Problem: find the pressure for which the calculated minimum direct gap of Cs2BaPbCl6 (P4/mmm) lies within 0.030 eV of 2.679 eV. Method: PBE, in VASP. Only the following settings are available for runs: 0, 2, 4 and 6 GPa.

We begin at 0 GPa and obtain 2.855 eV. The result at the extreme setting exceeds the target, which leaves settings on a single side. Of these, 2 GPa is the next to run, and it returns 2.674 eV.

That is within the tolerance, and the search is complete. Between the runs, interpolation puts the exact target of 2.679 eV at about 1.94 GPa.